For CoRe6Mo (P-6m2), which biaxial strain in the (11-20) plane brings the volume per atom to 14.136 Å³, within 0.020 Å³? We calculate it with PBEsol, using VASP. The settings we can actually compute are 0, +1, +2 and +3 %, and no others.

Run one, at +3 %: 14.638 Å³. So far the result is too high. The physics helps here: stretching a crystal usually gives it more volume. Following that, we run +2 % and obtain 14.469 Å³. From the last two runs, a straight line gives about 0.0 %. Closest available is 0 %, which gives 14.143 Å³. That is within the tolerance, so the search stops here.